We seek the share of Sr replaced by Na at which the maximum gap near the Fermi level of SrInAs (P3m1) reaches 0.27 eV within 0.01 eV, using calculations with PBEsol in VASP. The accessible settings are limited to 0, 11.11, 16.67 and 25 %.

Starting at 0 %, the result is 0.39 eV.

The value from the first run, made at an extreme setting, exceeds the target. The search therefore moves to the settings on one side, starting with 16.67 %, which gives 0.27 eV.

The target of 0.27 eV is thus met within tolerance, after two runs.